This section finds the biaxial strain in the (001) plane that gives InCuF4 (C2/m) a volume per atom of 14.056 Å³. The tolerance is 0.020 Å³. PET-OMat-S+D3(BJ) calculations in UPET are used. Only the settings -2.4, -1.6, -0.8 and 0 % can be used.

At -0.8 %, the first run gives 14.234 Å³.

The last result is too high, and stretching a crystal usually gives it more volume. The next setting is -1.6 %. It yields 14.069 Å³. This is within the tolerance, so the search ends.